Tuning the volume per atom of TiCrN2 (P-3m1) by biaxial strain in the (0001) plane

It is to be determined at which biaxial strain in the (0001) plane the volume per atom of TiCrN2 (P-3m1) reaches 8.938 Å³, within 0.010 Å³. This is answered by calculations with PBEsol in VASP 6.6.1. Only the settings -1, -0.5, 0, +0.5 and +1 % are available for runs.

The first run is made at 0 % and gives 8.885 Å³.
The value obtained so far is too low. Since stretching a crystal usually gives it more volume, the next run is made with +0.5 %, which gives 8.941 Å³.
This is within the tolerance around the target of 8.938 Å³, and the search is ended after two runs.
For a result of exactly 8.938 Å³, interpolation between the runs gives a setting of approximately +0.473 %.